At what strain along [001] under uniaxial stress does the mean nearest-neighbour distance of Pt2WMo (Pm) come to 2.744 Å, within 0.001 Å? Calculations with PET-MAD-S 1.6 in UPET answer this. The available settings are limited to 0, +1.5, +3 and +4.5 %.

The first run, at +3 %, gives 2.741 Å.

Too low so far. To see which way the value moves, we make a second run at +4.5 %, which gives 2.736 Å.

The last two runs, joined by a straight line, put the target at roughly +2.1 %. At +1.5 %, the closest setting to that, the result is 2.744 Å.

The result is close enough to the target, so we are done after three runs.